**Selecting crystals of space group P3m1 by their Debye temperature**

The aim was to find which of 10 crystals of space group P3m1 has a Debye temperature of 640.35 K, within 30.00 K. Candidates were calculated one after another using PBE in the unnamed code. Earlier calculations provide the mean nearest-neighbour distance for every candidate. These values are given in the following table.

| candidate | mean nearest-neighbour distance (Å) |
|---|---|
| MoSiC2 | 1.9383 |
| GaAlN2 | 1.9261 |
| SiC7 | 1.5828 |
| MgZnSe2 | 2.5114 |
| AlGa2AsP2 | 2.4011 |
| Nb2WCN2 | 2.2054 |
| Si5C | 2.1391 |
| Be2CdHgS4 | 2.2221 |
| Mg2Cd4TeS5 | 2.5408 |
| AlBN2 | 1.6648 |

Among crystals of space group P3m1, a larger mean nearest-neighbour distance mostly goes with a lower Debye temperature, according to earlier results. We use this to guide the search.

The first calculation, for AlGa2AsP2, gave 409.59 K.

Since the value was below the target, we chose a crystal with a smaller mean nearest-neighbour distance. The choice was Be2CdHgS4, at 2.2221 Å, which gave 294.67 K.

The value for Be2CdHgS4 moved away from the target, which the rule of thumb did not predict. Other factors besides the mean nearest-neighbour distance are involved. To raise the result, the next candidate needed a smaller mean nearest-neighbour distance. MoSiC2, with 1.9383 Å, gave 643.82 K.

It is therefore the crystal that was looked for. The search required three runs.